Among 12 crystals with the cubic perovskite structure, we look for a shear modulus of 101 GPa, allowing a tolerance of 3 GPa. The shear modulus is computed with SevenNet-0 in SevenNet 0.13.0, one candidate at a time. For each candidate, the volume per atom from earlier calculations is given in the table below.

```
candidate  volume per atom (Å³)
CsBaH3                   26.590
BaCuF3                   15.442
SrTiO3                   12.270
PbTiO3                   12.532
KNiF3                    13.511
CaSnO3                   13.447
NaNiF3                   12.773
SrHfO3                   14.204
CsCdBr3                  35.438
KCdF3                    17.921
BaSnO3                   14.685
SrSnO3                   13.913
```

In crystals with the cubic perovskite structure, as earlier results show, those with a larger volume per atom mostly have a lower shear modulus. The search is directed accordingly.

1. For SrSnO3, the first candidate, the shear modulus comes out as 79 GPa.
2. The value falls short of the target, so we turn to a smaller volume per atom and calculate SrTiO3 (12.270 Å³), which yields 99 GPa.

This crystal is therefore the one that was sought, and the search ends after two runs.